This search finds the uniaxial strain along z for which Ga2O3 (corundum) reaches a volume per atom of 9.49 Å³, with a tolerance of 0.01 Å³. Runs use LDA in the unnamed code. The available settings are limited to 0, +0.75, +1.5, +2.25 and +3 %. No other values can be run.

Run 1 is at 0 %: 9.41 Å³.

The current value is too low, and stretching a crystal usually gives it more volume. The search therefore moves to +0.75 %. The result there is 9.48 Å³. With this result inside the tolerance, the search ends. It took two runs.